On the share of O replaced by N at which YAlO3 (R32) attains a set maximum gap near the Fermi level

The search concerns YAlO3 (R32): which share of O replaced by N gives a maximum gap near the Fermi level of 2.77 eV, within 0.01 eV? It is carried out with r2SCAN in VASP. The available settings are limited to 0, 2.38, 4.17 and 16.67 %.

The first run is made at 0 %. Result: 4.85 eV. The result from the first run, made at one end of the settings, is too high. The search is thus confined to one side, and 2.38 % follows. The value obtained is 2.77 eV. The target is reached within the tolerance, and the search is stopped.